This search looked for a crystal among 12 point defects in crystals that contain nitrogen with a defect formation energy of 2.87 eV, within 0.30 eV. The defect formation energy was computed one candidate at a time, with PBEsol in VASP.

For each candidate, the outward shift of the neighbours was known from earlier calculations. The values were as follows.

\begin{tabular}{lrrr}
\hline
candidate & crystal structure & defect & mean outward shift of neighbours (Å) \\
\hline
Zr3Hf2MoN6 & Amm2 & Zr-on-Hf antisite (site 2 of 2), cell of 24 atoms & 0.02 \\
TiN & NiAs type & N vacancy, cell of 35 atoms & 0.06 \\
Al3GaB2N6 & Cm & B vacancy (site 2 of 2), cell of 35 atoms & 0.36 \\
ScAlN2 & Cmmm & N vacancy (next to 2 Al and 4 Sc), +1.6\% biaxial strain in the (110) plane, cell of 31 atoms & 0.06 \\
ZnSiN2 & R-3m & N vacancy, cell of 27 atoms & 0.10 \\
Al2GaB3N6 & Cm & B vacancy (site 2 of 3), cell of 35 atoms & 0.33 \\
ScGaN2 & P3m1 & N vacancy (next to 3 Ga and 1 Sc), cell of 35 atoms & -0.02 \\
Zr2Hf2C3N & R3m & C vacancy (next to 6 Hf), cell of 31 atoms & 0.07 \\
Si2GeN4 & Pm & N vacancy (site 2 of 8), cell of 27 atoms & -0.11 \\
GaIn3N4 & P3m1 & In-on-Ga antisite, cell of 32 atoms & 0.14 \\
Mg2SiSnN4 & I-4 & Sn-on-Si antisite, cell of 32 atoms & 0.26 \\
YScInN3 & I4mm & Sc vacancy, cell of 29 atoms & 0.24 \\
\hline
\end{tabular}

Since earlier results for point defects in crystals that contain nitrogen mostly paired a larger outward shift of the neighbours with a higher defect formation energy, this was used to decide which candidate to try.

I started with the N vacancy in ZnSiN2, which gave 3.83 eV. Because the result was too high, the search turned to a smaller outward shift of the neighbours. The N vacancy in TiN, with an outward shift of the neighbours of 0.06 Å, gave 2.79 eV. This crystal was therefore the one sought, found after two runs.